Task: find which of 8 crystals that contain tungsten has an effective hole mass of 0.709 mₑ within 0.010 mₑ, calculating the effective hole mass with optB86b-vdW in VASP for one candidate at a time. Structures: relaxed with PBE+D3(BJ) before these calculations. Earlier calculations give the band gap of each candidate:

\begin{tabular}{lrr}
\hline
candidate & structure & band gap (eV) \\
\hline
WMo3S8 & Imm2 & 0.772 \\
WMo2Se3S3 & Cm & 0.750 \\
WMo3Se2S6 & Pm & 0.739 \\
WMoSeS3 & Pm & 0.774 \\
WSeS & R3m & 0.819 \\
W2TeS3 & Pmn2\_1 & 0.701 \\
W2TeSe3 & P2\_1/m & 0.664 \\
W4Te3Se5 & P3m1 & 0.464 \\
\hline
\end{tabular}

In earlier results for crystals that contain tungsten, band gaps and effective hole masses mostly move in opposite directions, a larger band gap going with a smaller effective hole mass. This guides the choice.

The first candidate is WMoSeS3, with an effective hole mass of 0.739 mₑ.

To come down, the search turns to a larger band gap: WSeS (band gap 0.819 eV) yields 0.709 mₑ.

So this crystal is the one sought.